Here we search for the pressure that gives Al2Pt (antifluorite) a density of 8.43 g/cm³, to within 0.01 g/cm³. The calculations are done with EAM, using LAMMPS 22 Jul 2025. It helps to know from the start that runs are possible only at 0, 1.5, 3 and 4.5 GPa and at no setting in between.

Our first calculation is at 0 GPa, and the result is 8.16 g/cm³.

Let us use what we know from physics. The current value is too low, and pressure raises the density. That points us toward 3 GPa, and the calculation gives 8.35 g/cm³.

The last two runs define a straight line, and that line reaches the target near 4.3 GPa. The closest setting on offer is 4.5 GPa. It gives 8.43 g/cm³.

This is within the tolerance, so we stop. In total the search needed three runs.